Question: at which biaxial strain in the (0001) plane does the minimum direct gap of Zn3HgS4 (P3m1) reach 2.10 eV, within 0.01 eV? Calculations with TASK in VASP are used to answer it. Relaxation of the crystal structures had been carried out with r2SCAN beforehand. Only the following settings can be checked: -2, -1, 0, +1 and +2 %.

First, at -1 %: 2.01 eV. A second point is needed to find the direction, as the value is too low. At +1 % it is 2.08 eV.

On a linear estimate the target lies at about +1.6 %. Running at the nearest available setting, +2 %, yields 2.10 eV. This lies within tolerance of the target of 2.10 eV, and the search ends after three runs.